**Selecting from crystals of space group P3m1 that contain phosphorus by maximum zone-centre phonon frequency without LO shift**

The aim is to find, among 11 crystals of space group P3m1 that contain phosphorus, one with a maximum zone-centre phonon frequency without LO shift of 481 cm⁻¹ (tolerance 9 cm⁻¹). Candidates are calculated one by one using PET-MAD-S 1.6 in UPET 0.3.1. Values of bulk modulus from earlier calculations are listed for every candidate below.

\begin{tabular}{lr}
\hline
candidate & bulk modulus (GPa) \\
\hline
In3AsPN & 74.82 \\
Ga3AsPN & 92.44 \\
Al3B3Sb5P & 72.50 \\
Al3SbAsP & 64.22 \\
Al2GaP3 & 79.82 \\
HfTiPC & 166.58 \\
Al6AsP5 & 77.60 \\
Al3AsPN & 94.72 \\
In4Sb2AsP & 50.49 \\
Ga3SbPN & 77.35 \\
AlGaSbP & 59.84 \\
\hline
\end{tabular}

The choice was guided by earlier results for crystals of space group P3m1 that contain phosphorus: where the bulk modulus is higher, the maximum zone-centre phonon frequency without LO shift is mostly higher as well.

1. AlGaSbP is calculated first and gives 413 cm⁻¹.
2. Too low. Moving to a higher bulk modulus, the search takes Al6AsP5, at 77.60 GPa, which returns 482 cm⁻¹.

As this is close enough to the target of 481 cm⁻¹, no further crystals were examined.